At what pressure does CdS (zinc blende) have a lattice parameter a of 5.72 Å, within 0.01 Å? Calculations with Stillinger-Weber in LAMMPS answer this. Calculations are available only at the following settings: 0, 2, 4 and 6 GPa.

The first run, at 0 GPa, gives 5.83 Å.

At this point the value is too high. From physics, pressure usually shortens the lattice parameters, so 4 GPa comes next, with a result of 5.72 Å.

With that, the result lies within the tolerance, and the search stops after two runs.